Locating a crystal of required effective hole mass among crystals of three elements

Among 12 crystals of three elements we look for a crystal whose effective hole mass is 0.47 mₑ to within 0.03 mₑ. Each candidate is calculated separately with PBEsol, using Elk 10.4.9. Before these calculations, the structures had been relaxed with a different method, r2SCAN.

The band gap of each candidate is known from earlier calculations and is listed below.

| candidate | structure | band gap (eV) |
|---|---|---|
| ZrIrSb | half-Heusler | 1.40 |
| ZrSO | half-Heusler | 1.09 |
| CsCaH3 | cubic perovskite | 2.94 |
| Ca2SO | P4/mmm | 2.23 |
| SrMg2N2 | P-3m1 | 1.80 |
| PbTiO3 | cubic perovskite | 1.58 |
| InAlSb2 | P3m1 | 0.30 |
| NaAgCl2 | P3m1 | 1.86 |
| NbRuBi | half-Heusler | 0.40 |
| TaRuBi | half-Heusler | 0.44 |
| Al2SbAs | R3m | 0.41 |
| KAgI2 | P-3m1 | 2.09 |

The choice is guided by a trend seen in earlier results for crystals of three elements: where the band gap is larger, the effective hole mass is mostly larger.

We start with InAlSb2, which gives 0.07 mₑ. Since the value falls short of the target, we turn to a crystal with a larger band gap, ZrIrSb (1.40 eV). Its result is 0.35 mₑ. From a linear estimate, the target corresponds to a band gap of roughly 1.87 eV. We therefore calculate NaAgCl2, whose band gap of 1.86 eV is nearest to this, and obtain 1.43 mₑ. A linear estimate places the target near a band gap of 1.45 eV. The next candidate is PbTiO3 (1.58 eV), the closest of those remaining, with a result of 0.42 mₑ. Joining the last two results by a straight line gives a band gap of about 1.59 eV for the target. Among those left, SrMg2N2 is closest, at 1.80 eV, and it gives 0.47 mₑ. With a result this close to 0.47 mₑ, this crystal is the one looked for, and the search is complete.